This section finds, by MACE-MPA-0 calculations in MACE, the share of Ti replaced by Zr at which the lattice parameter a of HfTiO (P2/m) comes within 0.01 Å of 4.97 Å. Calculations are available only at 0, 25, 50, 75 and 100 %.

The search begins at 75 % with a result of 5.10 Å. The result lies above the target. To find out which way the value moves, a run at 50 % is made, giving 5.07 Å. The value moved toward the target without reaching it, so the setting is taken further, to 0 %. Result: 4.96 Å. At 0 %, with 4.96 Å, the target of 4.97 Å is met after three runs. Interpolation between the runs puts the exact value of 4.97 Å at about 4.5 %.